# The strain along [1-100] under uniaxial stress at which NaLuS2 (R-3m) attains a given volume per atom

The strain along [1-100] under uniaxial stress is sought at which NaLuS2 (R-3m) has a volume per atom of 22.044 Å³, within 0.030 Å³, using calculations with PBE in CP2K 2026.2. Runs could be performed at 0, +1.5, +3 and +4.5 % and at no other settings.

The search starts at +3 %, which gives 22.419 Å³. It is known that stretching a crystal usually gives it more volume. As the current value is too high, the next run uses +1.5 % and gives 22.231 Å³. A linear estimate from the last two runs puts the target near 0.0 %. The closest setting available is 0 %, which gives 22.048 Å³. This is close enough to the target, and three runs suffice.